At which biaxial strain in the (111) plane does the maximum atomic spin moment of MnHg (CsCl type) come to 3.869 μB, within 0.010 μB? This was answered with LDA calculations in SIESTA 5.4.2. Structure relaxation had been done earlier with PBE. Runs were possible only at -3, -1.5, 0, +1.5 and +3 %.

The first run, at 0 %, gave 3.949 μB.

The value was above the target. With a single run the direction was unknown, so a second run followed at -3 %, giving 3.852 μB.

The runs at -3 % and 0 % fell on either side of the target. A run at -1.5 %, between the two, gave 3.900 μB.

The search ended without a match. Neighbouring settings -3 % and -1.5 % bracketed 3.869 μB, yet both missed the tolerance. -3 % came nearest with 3.852 μB, and a straight line between the two results crossed the target near -2.5 %.